The task is to identify which of 15 crystals that contain antimony has a minimum direct gap of 1.56 eV, within 0.10 eV. The minimum direct gap is calculated with LDA in ABINIT 10.8.3, one candidate at a time. The geometries were taken from an earlier relaxation with r2SCAN. For all candidates, the mean atomic mass is available in advance, as shown below.

| candidate | mean atomic mass (u) |
|---|---|
| AlSbO4 (I-4) | 35.46 |
| Ga3SbAsP (Cm) | 72.80 |
| Al3SbAsP (Cm) | 51.43 |
| TaSbO5 (Pmc2_1) | 54.67 |
| TaSbO5 (P2/m) | 54.67 |
| B3SbAsP (Cm) | 43.35 |
| Al2InSb3 (I-4m2) | 89.01 |
| SbF3 (Fm-3m) | 44.69 |
| K3Sb (Fm-3m) | 59.76 |
| YSb (zinc blende) | 105.33 |
| RbSn2Sb3O12 (R-3) | 48.90 |
| Al2SbAs (P-4m2) | 62.66 |
| Tl3SbBr6 (Fm-3m) | 121.43 |
| Rb2NbSbO6 (Fm-3m) | 48.16 |
| B2SbP (R3m) | 43.59 |

Since earlier results for crystals that contain antimony show a smaller minimum direct gap mostly where the mean atomic mass is higher, the candidates are chosen with this in view.

The search begins with AlSbO4, which gives 3.18 eV.

This is too high, so a crystal with a higher mean atomic mass is taken next. The choice is Al2InSb3, with a mean atomic mass of 89.01 u, and it gives 0.55 eV.

A linear estimate from the last two results places the target near a mean atomic mass of 68.45 u. The nearest remaining candidate is Ga3SbAsP, with 72.80 u, which yields 0.15 eV.

The result for Ga3SbAsP moved away from the target, contrary to the rule of thumb. The mean atomic mass is evidently not the only factor, and the search continues. As the result falls short of the target, the next candidate should have a lower mean atomic mass. B2SbP, at 43.59 u, is chosen and yields 1.54 eV.

This result matches the target within the tolerance, so the crystal is the one being looked for. The search required four runs.